## Searching crystals that contain gallium for a target bulk modulus

We are looking among 12 crystals that contain gallium for one with a bulk modulus of 148.7 GPa, give or take 4.0 GPa. Candidates are calculated one by one with PET-OMAD-S in UPET 0.3.1.

Earlier calculations give the following mean nearest-neighbour distance for each candidate.

| candidate | structure | mean nearest-neighbour distance (Å) |
|---|---|---|
| ScAlGaBP4 | P1 | 2.187 |
| Y2AlGa2N5 | I-4m2 | 2.023 |
| Al2GaP3 | I-4m2 | 2.363 |
| GaIn2P3 | P3m1 | 2.449 |
| GaCuTe2 | I-42d | 2.573 |
| Sc2Al3Ga3N8 | Pm | 1.932 |
| Ga5InP6 | P3m1 | 2.374 |
| GaIn5Sb6 | P3m1 | 2.777 |
| Ga5As2P2N | R3m | 2.255 |
| ScV2GaO8 | P-1 | 1.803 |
| Al2Ga2In4Sb3As5 | Pm | 2.562 |
| Ga2In3As2P3 | Imm2 | 2.488 |

The choice is guided by earlier results for crystals that contain gallium, where a larger mean nearest-neighbour distance usually came with a lower bulk modulus.

For the first candidate, GaIn2P3, the bulk modulus is 68.4 GPa. The result is below target, so a smaller mean nearest-neighbour distance is called for. Sc2Al3Ga3N8 has 1.932 Å and comes out at 173.8 GPa. A straight line through the last two results puts the target at a mean nearest-neighbour distance of about 2.055 Å. Of the crystals left, Y2AlGa2N5 comes nearest, at 2.023 Å, and it gives 147.6 GPa. This crystal fits the requirement, which wraps up the search after three runs.